Matching the density of GaIn3Te4 (P3m1) to a target through the biaxial strain in the (0001) plane

We searched for the biaxial strain in the (0001) plane that brings the density of GaIn3Te4 (P3m1) to 5.713 g/cm³ within 0.010 g/cm³, using LDA in CP2K. We can run at -1, 0, +1 and +2 % and at no other setting.

Starting at 0 %, we obtain 5.788 g/cm³. The value so far is too high. Since stretching a crystal usually lowers its density, the next setting is +2 %, which gives 5.647 g/cm³. A linear estimate from the last two runs puts the target at about +1.1 %, so we run the closest setting, +1 %, and get 5.718 g/cm³. This lies close enough to the target of 5.713 g/cm³, and the search is complete after three runs.